The aim is to identify one of 16 films that contain aluminium with a minimum direct gap of 1.11 eV, accurate to 0.09 eV, and PBE calculations in VASP are carried out candidate by candidate. Previous calculations have established the mean nearest-neighbour distance for each candidate, and the table that follows gathers these results.

| candidate | crystal structure | film | mean nearest-neighbour distance (Å) |
|---|---|---|---|
| AlAs(110) | zinc blende | 8.0 Å | 2.4565 |
| ScAlGaN3(010) | Imm2 | 8.8 Å | 2.0869 |
| Al3Ga2N5(11-20) | – | 8 Å, Ga at the surface | 1.8722 |
| YAlGaN3(100) | P2_1 | 10.2 Å | 1.9418 |
| Al2Ga2AsP3(11-20) | R3m | 7.9 Å | 2.3672 |
| AlNO4(100) | I-4 | 9.2 Å | 1.4165 |
| Al3B2As3P2(11-20) | R3m | 7.5 Å | 2.1638 |
| TaAlO4(001) | P2/c | 7.4 Å | 1.8774 |
| NaAlO2(010) | Pna2_1 | 7.1 Å | 1.8632 |
| AlB2P3(11-20) | P3m1 | 8.5 Å | 2.0119 |
| InAlN2(010) | Pmc2_1 | 17.4 Å | 1.9609 |
| AlGa2N3(010) | Imm2 | 4.8 Å | 1.8706 |
| Al6Ga4As5P5(100) | – | 8 Å, P at the surface | 2.3941 |
| YScAlN3(001) | – | 13 Å, Y at the surface | 2.1049 |
| GaAl3N4(11-20) | P3m1 | 6.3 Å | 1.8402 |
| La2ScAlO6(11-20) | R-3 | 5.6 Å | 1.9929 |

Among films that contain aluminium, earlier results indicate that a larger mean nearest-neighbour distance mostly goes together with a smaller minimum direct gap, which served as a guide in selecting the next candidate.

Calculated first, GaAl3N4(11-20) has a minimum direct gap of 2.42 eV. As the result exceeds the target, the search turns to a crystal with a larger mean nearest-neighbour distance, namely Al3B2As3P2(11-20) (2.1638 Å), and obtains 1.02 eV. The crystal thus satisfies the requirement, and the search concluded after two runs.